### Finding the share of Pd replaced by Ag that gives MgPdSb (half-Heusler) a target transverse speed of sound

Aim: find the share of Pd replaced by Ag at which MgPdSb (half-Heusler) has a transverse speed of sound of 1.994 km/s, within 0.010 km/s, using PET-OMAD-S in UPET. The only available settings are 0, 25, 50 and 75 %.

Starting at 0 % gives 2.029 km/s. Because the first run already sits at the end of the available range and its result is too high, the search continues on the one remaining side with 25 %, which yields 2.027 km/s.

Right direction, not far enough. Next is 50 %, which gives 1.988 km/s. That is close enough to the target of 1.994 km/s, and the search stops after three runs.